Which of 13 crystals of space group P31m has a longitudinal speed of sound of 4.101 km/s, to within 0.100 km/s? We calculate the longitudinal speed of sound for one candidate at a time, using PBEsol in the unnamed plane-wave code.

The mean atomic mass is already known for all the candidates. It is listed below.

```
candidate,mean atomic mass (u)
Si9GeSn2,46.90
AlGa2In3As6,80.03
MgZn3Cd2O6,45.10
Si9Ge2Sn,43.06
Sc3Al3Ga5BN12,30.97
Si2GeSn,61.88
Mg3ZnCd2Te6,94.06
Si3GePb2C6,53.61
GaIn5As6,91.11
GaB5P6,25.80
AlGa5N6,38.30
NbV5C3,42.63
MgZn2Cd3O6,49.02
```

Earlier results for crystals of space group P31m show that those with a higher mean atomic mass mostly have a lower longitudinal speed of sound. We use this to guide our choice.

We begin with MgZn2Cd3O6, which gives a longitudinal speed of sound of 5.015 km/s. Too high. Following the rule of thumb, we move to a higher mean atomic mass and try Si2GeSn (61.88 u), which gives 5.514 km/s. This time the rule of thumb fails: Si2GeSn is further from the target than before. So mean atomic mass is not all that counts, and we keep going. Since the value is too high, we look for a higher mean atomic mass. AlGa2In3As6 has 80.03 u, and its result is 4.421 km/s. The last two results define a straight line that reaches the target at a mean atomic mass of about 85.34 u. GaIn5As6, with 91.11 u, is the closest of the remaining crystals, and it gives 4.104 km/s. That is close enough to the target of 4.101 km/s, so the search ends with this crystal.